Here we search for the biaxial strain in the (001) plane that gives TaNbRu2 (P4/mmm) a density of 12.046 g/cm³, within 0.020 g/cm³, using PET-OMat-S in UPET. Only the settings -1.6, -0.8, 0, +0.8 and +1.6 % are available for runs.

The first run, at 0 %, gives 12.218 g/cm³.
The value is too high. Since stretching a crystal usually lowers its density, the next setting to try is +0.8 %, which gives 12.136 g/cm³.
From the last two runs, a linear estimate puts the target at about +1.68 %. At +1.6 %, the nearest available setting, the result is 12.059 g/cm³.
That is close enough to 12.046 g/cm³, so we stop.